At which biaxial strain in the (001) plane does the density of ThSn3 (Cu3Au type) reach 9.587 g/cm³, within 0.010 g/cm³? You answer this with PBEsol calculations in the unnamed code. For this task, you pick your runs from -3, -2, -1 and 0 % and from nothing else.

Run one uses 0 % and returns 9.484 g/cm³. So far the result is too low. We know that stretching a crystal usually lowers its density. This tells us which side to search, and the next run uses −1 %, which gives 9.533 g/cm³.

The last two runs, joined by a straight line, suggest about −2.1 %. The closest available choice is −2 %, and it yields 9.591 g/cm³. The value is within the tolerance, and the search ends after three runs.